Among 10 crystals of space group R3m, we look for one whose band gap comes to 0.4 eV, allowing 0.1 eV either way. We calculate the band gap with TM in VASP, one crystal at a time. These calculations did not relax the structures themselves. The structures had already been relaxed with r2SCAN.

The following table gives the mean atomic mass of each candidate. These values are known before the search begins.

```
candidate	mean atomic mass (u)
Zn5Te2Se3	82
InSiP	58
TlSiP	88
Cd5Te2Se3	105
GaSiP	43
InGaZnO4	45
Sc4ZnAs4S	58
AlSiP	29
InCdSbS	95
Ga4In3P7	60
```

Earlier calculations on crystals of space group R3m show a trend that guides our choice: crystals of this kind with a higher mean atomic mass mostly have a smaller band gap.

1. The first candidate is Zn5Te2Se3. Its band gap comes out as 0.8 eV.
2. To bring the value down, a crystal with a higher mean atomic mass is needed. Cd5Te2Se3, with a mean atomic mass of 105 u, gives 0.4 eV.

This lies close enough to 0.4 eV, so the search ends with this crystal after two runs.